Suppose we need a crystal with a defect formation energy of 12.0 eV, within 0.2 eV, and we have 10 calcium vacancies to choose from. The defect formation energy is calculated with SevenNet-0 in SevenNet, one candidate at a time.

For each candidate we also know the outward shift of the neighbours from previous calculations. These values are collected in the following table.

```json
[
  {"candidate": "CaNi2Si2", "crystal structure": "I4/mmm", "defect": "Ca vacancy, cell of 24 atoms", "mean outward shift of neighbours (Å)": 0.0},
  {"candidate": "CaCuO2", "crystal structure": "P4/mmm", "defect": "Ca vacancy, cell of 31 atoms", "mean outward shift of neighbours (Å)": 0.2},
  {"candidate": "SrCaF4", "crystal structure": "P4/mmm", "defect": "Ca vacancy, cell of 47 atoms", "mean outward shift of neighbours (Å)": 0.3},
  {"candidate": "Ca6SiBiN2", "crystal structure": "Fm-3m", "defect": "Ca vacancy, cell of 39 atoms", "mean outward shift of neighbours (Å)": 0.1},
  {"candidate": "Ca4Te3Se", "crystal structure": "Pm-3m", "defect": "Ca vacancy (next to 6 Te), cell of 31 atoms", "mean outward shift of neighbours (Å)": 0.0},
  {"candidate": "CaMn2Te3", "crystal structure": "P-3m1", "defect": "Ca vacancy, cell of 23 atoms", "mean outward shift of neighbours (Å)": 0.0},
  {"candidate": "CaSi2", "crystal structure": "R-3m", "defect": "Ca vacancy, cell of 47 atoms", "mean outward shift of neighbours (Å)": 0.0},
  {"candidate": "CaAl2Ni3", "crystal structure": "P6/mmm", "defect": "Ca vacancy, cell of 35 atoms", "mean outward shift of neighbours (Å)": 0.0},
  {"candidate": "CaMg4O5", "crystal structure": "R-3m", "defect": "Ca vacancy, cell of 39 atoms", "mean outward shift of neighbours (Å)": 0.1},
  {"candidate": "CaAg", "crystal structure": "Cmcm", "defect": "Ca vacancy, cell of 23 atoms", "mean outward shift of neighbours (Å)": 0.1}
]
```

Earlier results for calcium vacancies show that those with a larger outward shift of the neighbours mostly have a higher defect formation energy as well, and we can use this to guide our choice.

For the Ca vacancy in CaAl2Ni3, the first candidate, the result is 1.9 eV. Since the result is too low, the next candidate should have a larger outward shift of the neighbours. The Ca vacancy in SrCaF4, at 0.3 Å, gives 12.0 eV. With this result we have found the crystal we were after, and no further calculations are needed. In total, the search for 12.0 eV took two runs.